We looked for the share of Ca replaced by Mg that brings the volume per atom of CaO (rock salt) to 13.0 Å³, with a tolerance of 0.2 Å³, using rigid-ion Morse in LAMMPS. The calculations could be done at 0, 25, 50, 75 and 100 % only.

The run at 0 % comes out at 13.6 Å³. The value from the first run, at the extreme setting, was too high. With only one direction left to go, we moved on to 50 %. This run gave 12.0 Å³. A straight line through the last two runs reaches the target at about 19 %. The nearest setting we can use is 25 %, and it gives 12.9 Å³. This meets the target of 13.0 Å³ within the tolerance, which ends the search.